The task: find the pressure at which H4C8N (P-1) has a volume per atom of 9.29 Å³, to within 0.08 Å³. We compute with rVV10 in the unnamed code. Only 0, 1, 2, 3 and 4 GPa are available as settings for the runs.

At 0 GPa, the first calculation yields 10.12 Å³. We know that pressure lowers the volume per atom. With the current value too high, this points to 1 GPa, which yields 9.54 Å³. That moves toward the target but falls short, so the next run is at 2 GPa, which yields 9.15 Å³. No available setting meets the tolerance. The neighbours 1 GPa and 2 GPa bracket the target 9.29 Å³, and 2 GPa comes closest with 9.15 Å³. Linear interpolation between them puts the target at about 1.6 GPa.